In this example, runs with MACE-MPA-0 in MACE are made at different settings of thickness of a film with (11-20) faces until the surface energy of Ti2CO (R-3m) lies within 0.006 J/m² of 2.657 J/m². The setting can take only the values 4.5, 6, 7.5 and 9 Å, and each run uses one of these.

A first calculation at 7.5 Å gives 2.669 J/m². The result exceeds the target, but from one run alone the direction of change is unknown. A second run at 4.5 Å gives 2.817 J/m². Since the last step led away from the target, the next run is at 9 Å, on the other side. It yields 2.654 J/m². This meets the target of 2.657 J/m² within the tolerance. The search is complete.